Target longitudinal speed of sound in crystals of four elements

Which of 11 crystals of four elements has a longitudinal speed of sound within 0.10 km/s of 6.00 km/s? Candidates are calculated one by one with MACE-MPA-0 in MACE.

Earlier calculations give the mean nearest-neighbour distance for every candidate, as shown in the following table.

```
candidate     structure  mean nearest-neighbour distance (Å)
LiTa2AgO6           R32                                 2.05
TiCo3Ru3Mo         P4mm                                 2.57
Mg4HfSiO8          C2/m                                 1.92
ScZn4AlO7      P6_3/mmc                                 1.98
Al2Co3Ni2Cu3         Pm                                 2.47
Sc2GaInO6           R-3                                 2.04
AlGa3Sb3As         Amm2                                 2.59
TiNbWC3            P3m1                                 2.18
Al2Ga4PN5          P3m1                                 1.97
HfTa2Mo2C5         C2/m                                 2.20
Al3Ga2InSb6          Pm                                 2.69
```

The candidates are crystals of four elements. For such crystals of four elements, earlier results link a larger mean nearest-neighbour distance with a lower longitudinal speed of sound in most cases. The choice relies on this link.

AlGa3Sb3As is calculated first and gives 4.16 km/s. Since the value is below the target, a crystal with a smaller mean nearest-neighbour distance is chosen next. This is TiNbWC3 (2.18 Å), which gives 7.64 km/s. The value exceeds the target, so the search moves to a larger mean nearest-neighbour distance. TiCo3Ru3Mo, at 2.57 Å, gives 6.04 km/s. This crystal is the one that was looked for, and the search ends here.